### Finding the biaxial strain in the (0001) plane at which AlGa3O6 (R3) reaches the wanted strain normal to the plane

The question here is at which biaxial strain in the (0001) plane the strain normal to the plane of AlGa3O6 (R3) reaches 1.5 %, within 0.2 %. I answered it with PET-OMAD-S calculations in UPET 0.3.1. Keep in mind that we can run it at -2, -1, +1 and +2 %, and at no other setting.

Starting at -1 %, the result was 0.7 %. The value so far is too low. Since a crystal that is stretched in a plane usually gets thinner across it, the next setting belongs on the side that corrects this, so I tried -2 %, which gives 1.6 %.

That meets the target within the tolerance, so there was no need to go further. In all, the search used two runs. Between the runs, an interpolation puts exactly 1.5 % at about -1.89 %.